# Strain along [11-20] under uniaxial stress and the uniaxial stress of AlGaIn2P4 (R3m)

The task is to find the strain along [11-20] under uniaxial stress at which the uniaxial stress of AlGaIn2P4 (R3m) reaches 0.9 GPa, within 0.2 GPa. GFN1-xTB calculations in tblite provide the answer. The available runs cover -2.4, -1.2, +1.2 and +2.4 % and no settings in between.

Starting at -1.2 %, the result is -1.0 GPa. The current result is too low, and more stretching needs more tensile stress. The search therefore tries +1.2 % next and obtains 1.0 GPa. This lies within the tolerance around the target of 0.9 GPa, so the search stops after two runs. Interpolation places exactly 0.9 GPa at about +1.08 %.